### Crystals of the CdI2 type: screening by density

Candidates are 13 crystals of the CdI2 type. Want density at 1.344 g/cm³, within 0.200 g/cm³. SevenNet-0 in SevenNet 0.13.0, one at a time. Known mean atomic mass for each candidate:

```
candidate  mean atomic mass (u)
Ga2Cu                      67.7
MnFe2                      55.5
Nb2C                       65.9
Ti2S                       42.6
Al2Ni                      37.6
Nb2B                       65.5
Ag2F                       78.2
IrTe2                     149.1
AgAu2                     167.3
Al2Ru                      51.7
Ti2O                       37.2
Ti2Se                      58.2
Li2F                       11.0
```

Earlier results on crystals of the CdI2 type: mean atomic mass and density mostly rise together. A higher mean atomic mass usually means a higher density. This guides which candidate to try.

1. Began with Al2Ni, which gives 4.516 g/cm³.
2. Over target, so lower mean atomic mass next. Candidate Li2F, mean atomic mass 11.0 u. Result: 1.409 g/cm³.

This crystal is the one we wanted. Search done after two runs.